I wanted to know at which strain along [001] under uniaxial stress the minimum direct gap of Al2SiO5 (Pnnm) would come to 4.72 eV, within 0.01 eV. This was worked out with PBEsol calculations in Quantum ESPRESSO. Because runs were possible at 0, +1.5, +3 and +4.5 % only, the search was restricted to this set of settings.

At 0 %, the first calculation gave 4.89 eV. Since the first run had been at the end of the available settings and its value was too high, the remaining candidates all lay on one side. Running +1.5 % next gave 4.81 eV.

A straight line through the last two runs reached the target at about +3.2 %. The nearest available setting was +3 %, which gave 4.72 eV. As this was close enough to 4.72 eV, the search was finished.